The aim is to find, among 11 crystals of three elements, one with a maximum zone-centre phonon frequency without LO shift of 203.88 cm⁻¹ (tolerance 10.00 cm⁻¹). Each candidate is calculated in turn with PBEsol+SOC in the unnamed code. Each candidate's mean nearest-neighbour distance, from earlier calculations:

```
candidate	mean nearest-neighbour distance (Å)
MgHgBi (half-Heusler)	3.01
HfSiO4 (I4_1/amd)	1.71
InAuTe2 (I-42d)	2.73
Cd2SeS (P4/mmm)	2.76
AgGaS2 (I-42d)	2.34
MgCuBi (half-Heusler)	2.75
BaZrO3 (cubic perovskite)	2.26
CsMgBi (P4/nmm)	3.28
LiMgBi (half-Heusler)	2.82
GaAuTe2 (I-42d)	2.67
GaAuS2 (I-42d)	2.34
```

Earlier results show that, for crystals of three elements, the maximum zone-centre phonon frequency without LO shift is mostly lower when the mean nearest-neighbour distance is larger. This guides which candidate comes next. First up is GaAuS2: 346.84 cm⁻¹. Since the value is too high, we pick GaAuTe2 with its larger mean nearest-neighbour distance (2.67 Å) and obtain 197.81 cm⁻¹. The target, 203.88 cm⁻¹, is met within tolerance, so the search ends with this crystal after two runs.